We screened 11 crystals of space group I4_1/amd for a band gap of 6.245 eV, within 0.200 eV, by calculating one candidate at a time with HSE06 in VASP 6.6.1. Structural relaxation had been performed beforehand with PBE. The mean atomic mass, already known for every candidate, is listed in the following table.

| candidate | mean atomic mass (u) |
|---|---|
| LaVO4 | 42 |
| ZrSiO4 | 31 |
| VPbO4 | 54 |
| NaLaO2 | 48 |
| GdVO4 | 45 |
| ZrO2 | 41 |
| SiO2 | 20 |
| HfSiO4 | 45 |
| SnSiO4 | 35 |
| HfO2 | 70 |
| CsReSe4 | 106 |

Candidates were chosen according to earlier findings for crystals of space group I4_1/amd, in which a higher mean atomic mass mostly accompanied a smaller band gap.

For ZrO2, calculated first, the band gap came out as 5.523 eV. As the result was too low, SnSiO4 followed, with a lower mean atomic mass of 35 u. It gave 3.718 eV. The result for SnSiO4 moved away from the target, contrary to the rule of thumb, so the mean atomic mass did not determine the outcome alone. The search continued. Since the value fell short of the target, the next candidate was chosen with a lower mean atomic mass. The calculation for SiO2 (20 u) yielded 7.822 eV. From a straight line through the two latest results, the target was expected near a mean atomic mass of 26 u. We therefore calculated ZrSiO4, with 31 u, and obtained 6.381 eV. This crystal was accordingly the one sought, and no further candidates were examined after four runs.